### Search over share of W replaced by Fe for a target mean nearest-neighbour distance in W (bcc)

The aim is to find the share of W replaced by Fe that brings the mean nearest-neighbour distance of W (bcc) to 2.764 Å, within 0.010 Å. We answer this with SevenNet-l3i5 in SevenNet 0.13.0. The available settings are limited to 0, 25, 50, 75 and 100 %.

Our starting point is 75 %, with a result of 2.540 Å. Since one run alone does not reveal the direction and the value is too low, we try 25 % next and obtain 2.707 Å. The last two runs define a straight line that meets the target at about 8 %. We therefore calculate at 0 %, the nearest option, which gives 2.762 Å. This value is within the tolerance, which ends the search.